## Which of the crystals of space group P-6m2 has the required volume per atom

This search goes through 11 crystals of space group P-6m2 one at a time, calculating the volume per atom with r2SCAN+D3(BJ) in GPAW 26.7.0, until one reaches 27.90 Å³ within 0.70 Å³. Each candidate's mean atomic mass, already known, is given below.

```json
[
  {"candidate": "TaTeS", "mean atomic mass (u)": 113.54},
  {"candidate": "BaAlSi", "mean atomic mass (u)": 64.13},
  {"candidate": "CaPbO2", "mean atomic mass (u)": 69.82},
  {"candidate": "AlBAsN", "mean atomic mass (u)": 31.68},
  {"candidate": "ZnSnTeSe", "mean atomic mass (u)": 97.67},
  {"candidate": "ZrReTe2S2", "mean atomic mass (u)": 99.46},
  {"candidate": "CdSnTeSe", "mean atomic mass (u)": 109.42},
  {"candidate": "AlBN2", "mean atomic mass (u)": 16.45},
  {"candidate": "GaSe", "mean atomic mass (u)": 74.35},
  {"candidate": "Ga2TeSe", "mean atomic mass (u)": 86.50},
  {"candidate": "AlBSbN", "mean atomic mass (u)": 43.39}
]
```

The choice is guided by earlier results for crystals of space group P-6m2: in these, a higher mean atomic mass usually comes with a larger volume per atom. The first candidate is CaPbO2, with a volume per atom of 15.48 Å³. The value is too low, so the next candidate, CdSnTeSe, has a higher mean atomic mass (109.42 u). It yields 35.92 Å³. A linear estimate from the last two points suggests a mean atomic mass near 93.88 u. The closest remaining candidate is ZnSnTeSe, at 97.67 u, giving 34.14 Å³. That is too high, so next is a crystal with a lower mean atomic mass: GaSe, at 74.35 u. It gives 24.56 Å³. The last two results, taken on a straight line, point to a mean atomic mass near 82.48 u. Next is Ga2TeSe, closest at 86.50 u. It gives 27.46 Å³. This meets the target of 27.90 Å³, so it is the crystal in question.